The minimum optical phonon frequency of crystals of space group P3m1: a screening study

This search looks among 8 crystals of space group P3m1 for a minimum optical phonon frequency of 25.26 cm⁻¹ within 3.00 cm⁻¹. Candidates are taken one by one, and each is calculated with r2SCAN in the unnamed plane-wave code.

Earlier calculations provide the volume per atom of all candidates, listed here.

| candidate | volume per atom (Å³) |
|---|---|
| InAgAsCl | 28.090 |
| Ge11Sn | 23.820 |
| Si2GeC | 15.220 |
| ZnCdTe2 | 31.860 |
| AlGaIn4P6 | 23.922 |
| Hf2NbC2N | 11.843 |
| In3SbAsP | 29.707 |
| ZnCd3Te4 | 33.580 |

The choice is guided by earlier results for crystals of space group P3m1, in which a larger volume per atom mostly goes with a lower minimum optical phonon frequency. The first candidate is Ge11Sn, and its minimum optical phonon frequency comes out as 37.45 cm⁻¹. The result is too high. Going to a larger volume per atom leads us to InAgAsCl (volume per atom 28.090 Å³), with a result of 24.65 cm⁻¹. That is within the tolerance, so the search ends with this crystal.